## ScTiInC (P-6m2): adjusting shear strain between [0001] and [11-20] to reach a chosen mean nearest-neighbour distance

At which shear strain between [0001] and [11-20] does the mean nearest-neighbour distance of ScTiInC (P-6m2) come to 2.422 Å, within 0.001 Å? We answer this with PBE runs in CP2K. We can run the calculations only at 0, +1.8, +3.6 and +5.4 %.

At +1.8 % the calculation returns 2.412 Å. Below target, direction unknown. Second run at +3.6 %: 2.403 Å. The linear estimate from the last two runs points to −0.2 %. We run at 0 %, the closest setting we have, and get 2.422 Å. This is within the tolerance, so the search stops here.